Wanted is the biaxial strain in the (110) plane at which the minimum direct gap of Ga2HgSe4 (I-4) comes to 1.67 eV, give or take 0.01 eV. The answer comes from calculations with HSE06@PBE in GPAW 26.7.0. The structures were not relaxed with the method used here. They were relaxed with r2SCAN first. Results can be obtained at -3, -2, -1 and 0 % only.

At 0 %, the first calculation gives 1.77 eV. The first run used an end setting. Its result is too high. So the remaining candidates all lie on one side. The run at -2 % comes next. It yields 1.71 eV. Joined by a straight line, the last two runs reach the target at about -3.3 %. So the next run is at -3 %, the nearest setting available. It gives 1.65 eV. Neither -3 % nor -2 % gives a result within the tolerance. They are neighbours, and 1.67 eV lies between their results. The nearest is -3 %, with 1.65 eV. A straight line between the two reaches the target at about -2.7 %.